To find which of 11 crystals of four elements reaches an effective hole mass of 0.27 mₑ within 0.05 mₑ, we ran PBEsol calculations in VASP 6.6.1, one candidate at a time.

Each candidate's minimum direct gap had been calculated earlier. These values are given below.

| candidate | structure | minimum direct gap (eV) |
|---|---|---|
| Cs2TeI3Cl3 | R3m | 2.044 |
| ZnCd4Se2S3 | R3m | 0.515 |
| Al4GaBN6 | Cm | 3.840 |
| Sc4AlGaN6 | C2/m | 1.452 |
| Y2ScInN4 | P2/m | 0.707 |
| Cs2AgPCl6 | Fm-3m | 1.903 |
| ZnCd4SeS4 | Cm | 0.937 |
| ScZnGaO4 | Imma | 2.695 |
| AlCd2CuTe4 | I-42m | 0.800 |
| YNbPb2O6 | Amm2 | 3.026 |
| Cs2KLiCl4 | P4mm | 4.061 |

Earlier results had shown that, for crystals of four elements, the minimum direct gap and effective hole mass mostly rise together, a larger minimum direct gap going with a larger effective hole mass. This informed the choice.

1. The first candidate was ScZnGaO4, and its effective hole mass came out as 1.31 mₑ.
2. The value was above the target. We moved to a smaller minimum direct gap and took ZnCd4Se2S3 (0.515 eV), which gave 0.24 mₑ.

This was the crystal we were looking for, so the search ended after two runs.